Out of 12 crystals of three elements we seek one whose effective hole mass is 2.15 mₑ to within 0.09 mₑ, computing the effective hole mass for one candidate at a time with PBEsol+D3 in SIESTA 5.4.2. All calculations start from structures that were relaxed earlier with r2SCAN.

Before the search starts, the band gap of the candidates is already available from earlier calculations. The values are collected here.

```
candidate,structure,band gap (eV)
Cd5Te4Se,I-4m2,0.6
SiCO4,I4_1md,4.8
Zn2SeS,R3m,1.6
Sr3Si2Sb4,C2/c,0.6
MgCd3O4,Amm2,0.3
Al3InO6,R3,3.7
SrPbO3,P6_3mc,1.3
AlInO3,R3c,2.4
Si3GeO8,C2,4.9
Zn2SeS,P3m1,1.7
Al2SiO5,P-1,5.6
MgZn3O4,Pm,1.3
```

Earlier results for crystals of three elements show that those with a larger band gap mostly have a larger effective hole mass. This guides the choice of the next candidate. The first run is for Cd5Te4Se and gives 0.14 mₑ. The value is too low. We move to a larger band gap and take Al3InO6 (3.7 eV), which gives 2.17 mₑ. This crystal is the one that was looked for, so the search ends here.